The band gap of MgF2 (rutile) as a function of the biaxial strain in the (001) plane

The question is at which biaxial strain in the (001) plane the band gap of MgF2 (rutile) reaches 6.84 eV, within 0.01 eV. Calculations with PBEsol in VASP 6.6.1 provide the answer. Only the settings -1, -0.5, 0, +0.5 and +1 % can be examined, as the runs are restricted to these values.

The search begins at +0.5 %, where the value is 6.88 eV. The result lies above the target. To find out which way to go, a further run at +1 % was performed, which gives 6.84 eV. This is close enough to the target of 6.84 eV, and the search ended after two runs.